We look for the strain along [001] under uniaxial stress that gives CoNiPt2Si4 (Pm) a density of 9.52 g/cm³, within 0.01 g/cm³. Each run is a PET-OMat-S calculation in UPET. Runs were possible at a fixed set of settings only. These were -1, 0, +1 and +2 %.

At 0 %, the calculation gives 9.49 g/cm³.
The current value is too low. Here the physics helps, since stretching a crystal usually lowers its density. The next setting is therefore -1 %. It gives 9.52 g/cm³.
The target is reached, and the search ends after two runs.